**A target defect formation energy among scandium vacancies**

Here the task is to find, among 11 scandium vacancies, a crystal whose defect formation energy is 8.274 eV, with a tolerance of 0.200 eV. Each candidate is calculated separately with MACE-MPA-0, running MACE. I start from the outward shift of the neighbours of the candidates, which is known from earlier calculations:

```
candidate,crystal structure,defect,mean outward shift of neighbours (Å)
ScAl3C3,P6_3/mmc,"Sc vacancy, cell of 55 atoms",0.095
ScAlN2,R-3m,"Sc vacancy, cell of 27 atoms",0.095
Sc2PBr3,P4/mmm,"Sc vacancy, cell of 23 atoms",0.078
Sc4Se3S3,–,"Sc vacancy (site 2 of 2), sheet, cell of 19 atoms",0.360
Sc2SnPbO6,R3,"Sc vacancy (site 2 of 2), cell of 29 atoms",0.244
Y3Sc2AlN6,P3m1,"Sc vacancy (site 2 of 2), cell of 35 atoms",0.186
YSc4GaN6,P2/m,"Sc vacancy (site 2 of 2), cell of 23 atoms",0.115
Sc2Al3InN6,Amm2,"Sc vacancy (site 1 of 2), cell of 23 atoms",0.104
ScGaCu2O4,P-3m1,"Sc vacancy, cell of 31 atoms",0.162
LaYSc2O6,R3,"Sc vacancy (site 1 of 2), cell of 29 atoms",0.263
Sc3GaInN5,Cm,"Sc vacancy (site 3 of 3), cell of 29 atoms",0.159
```

Earlier results tell me that, for scandium vacancies, the defect formation energy mostly follows the outward shift of the neighbours. This guides which candidate I try next. To begin, I calculate the Sc vacancy in Sc2PBr3 and obtain a defect formation energy of 3.619 eV. That is too low, so I turn to a crystal with a larger outward shift of the neighbours: the Sc vacancy in LaYSc2O6, at 0.263 Å. It gives 9.909 eV. The result is too high. The next candidate should have a smaller outward shift of the neighbours, so I take the Sc vacancy in Y3Sc2AlN6, with 0.186 Å, and obtain 8.340 eV. The result lies within the tolerance of the target, which makes this the crystal I wanted.